# Search among crystals that contain magnesium for a crystal with a set band gap

The question addressed is which of 13 crystals that contain magnesium has a band gap of 3.914 eV, within 0.060 eV. The band gap is calculated one candidate at a time with rev-vdW-DF2 in VASP 6.6.1. Values of formation energy from earlier calculations are given below for each candidate.

| candidate | formation energy (eV/atom) |
|---|---|
| Mg3H4O5 (P-3m1) | -2.0292 |
| Mg2In2Te2S3 (P-3m1) | -0.8618 |
| Mg2CdGeS4 (Cm) | -1.0342 |
| MgNiN2Cl2 (Amm2) | -0.1061 |
| MgCdO2 (P4/mmm) | -1.6723 |
| MgGa2Se4 (R-3m) | -0.7718 |
| MgPbS2 (R3m) | -0.9446 |
| Mg2NCl (P-6m2) | -0.5806 |
| MgSn2O3 (P4mm) | -1.7700 |
| MgSnO2 (Pmm2) | -1.9357 |
| MgSn2O3 (Cmme) | -1.7592 |
| MgSnO2 (Aem2) | -2.0186 |
| Mg2GePbO4 (Cm) | -1.9689 |

The selection is guided by a trend seen in earlier results for crystals that contain magnesium: where the formation energy is higher, the band gap is mostly smaller.

1. A first calculation was made for Mg2GePbO4, giving 1.373 eV.
2. The value is too low. The search moves to a lower formation energy. For Mg3H4O5, with -2.0292 eV/atom, the result is 3.911 eV.

Since this crystal meets the target, it is taken as the result of the search, which required two runs.